At which share of Br replaced by I does BeBr2 (Ibam) reach a band gap of 4.83 eV, within 0.08 eV? PBE+D3(BJ) calculations in VASP answer this. Runs are possible only at 0, 25, 50, 75 and 100 %.

A first run at 100 % yields 3.78 eV. Since the first run, at an end setting, already gave a value that is too low, only one side is left. Next: 50 %, giving 4.46 eV. A linear estimate puts the target at about 23 %, so 25 % is next and gives 4.87 eV. This matches 4.83 eV within the tolerance. The search ends after three runs.